Among 12 crystals that contain germanium, the one with a transverse speed of sound of 3.206 km/s, within 0.100 km/s, is sought. The transverse speed of sound is calculated for one candidate at a time with r2SCAN in the unnamed plane-wave code. The mean nearest-neighbour distance of each candidate, known from earlier calculations, is listed in the following table.

| candidate | mean nearest-neighbour distance (Å) |
|---|---|
| Sc2SiGeO7 (Cm) | 1.7463 |
| Sc2Ge (P6_3/mmc) | 2.8272 |
| MnCoRhGe (F-43m) | 2.5520 |
| SiGe5N8 (I-4) | 1.8035 |
| SiGePb2O8 (Cmm2) | 1.8873 |
| Cu4GeTe5 (R-3m) | 2.7506 |
| IrGe (Pnma) | 2.4800 |
| Si5Ge (P3m1) | 2.3619 |
| Sc2GeO5 (C2/c) | 1.8661 |
| HfTiSi2Ge2 (F222) | 2.6298 |
| LaCd2Ge2 (P-3m1) | 2.8084 |
| Ge3SeS2 (P-3m1) | 2.7230 |

In earlier results for crystals that contain germanium, the mean nearest-neighbour distance and the transverse speed of sound mostly change in opposite directions. This relation, limited to crystals that contain germanium, served as a guide in the search.

The search is started with Sc2GeO5, which gives 4.125 km/s. This result is too high, so a crystal with a larger mean nearest-neighbour distance is taken next: Si5Ge, with a mean nearest-neighbour distance of 2.3619 Å. It gives 4.834 km/s. The rule of thumb is not followed by Si5Ge, whose result moved away from the target. Factors other than the mean nearest-neighbour distance therefore play a role, and the search is continued. A crystal with a larger mean nearest-neighbour distance is required because the result lies above the target. Sc2Ge, with a mean nearest-neighbour distance of 2.8272 Å, is calculated next and gives 2.747 km/s. From a linear estimate, a mean nearest-neighbour distance of about 2.7249 Å is expected to give the target. The calculation is therefore performed for Ge3SeS2 (2.7230 Å), the closest remaining candidate, giving 3.239 km/s. This is within the tolerance of the target, 3.206 km/s, and this crystal is therefore identified as the one sought. The search ended after four runs.